Which of 14 crystals that contain tungsten has a formation energy of -1.19 eV/atom within 0.09 eV/atom? Candidates are calculated one after the other with PBEsol in the unnamed code.

Known values of the mean atomic mass for all candidates are given in the following table.

| candidate | structure | mean atomic mass (u) |
|---|---|---|
| W3Mo2 | I4/mmm | 148.68 |
| TaNb2W5 | I4/mmm | 160.75 |
| YbTiWO6 | P4mm | 55.64 |
| ZrWN | P3m1 | 96.36 |
| Li2WSnO6 | P4/m | 41.24 |
| WSi | CsCl type | 105.96 |
| NbW2CN2 | P-6m2 | 83.44 |
| Ta2W | P-3m1 | 181.91 |
| CoIrW | Imma | 145.00 |
| NbWO5 | Pmc2_1 | 50.96 |
| ZrNb2WN4 | P3m1 | 64.61 |
| VWB4 | Pmma | 46.34 |
| AgW3 | Cu3Au type | 164.85 |
| PtIrW2 | Pmm2 | 188.75 |

For crystals that contain tungsten, earlier results indicate that a higher mean atomic mass mostly goes with a higher formation energy. The next candidate is chosen on this basis.

NbW2CN2 is calculated first and gives -0.70 eV/atom.

Above target. Next is YbTiWO6, with a lower mean atomic mass (55.64 u). Result: -2.79 eV/atom.

A linear estimate from the last two results gives a mean atomic mass of roughly 76.92 u. The closest remaining candidate is ZrNb2WN4 (64.61 u), with a result of -1.15 eV/atom.

Result: ZrNb2WN4, with -1.15 eV/atom. The target of -1.19 eV/atom is met after three runs.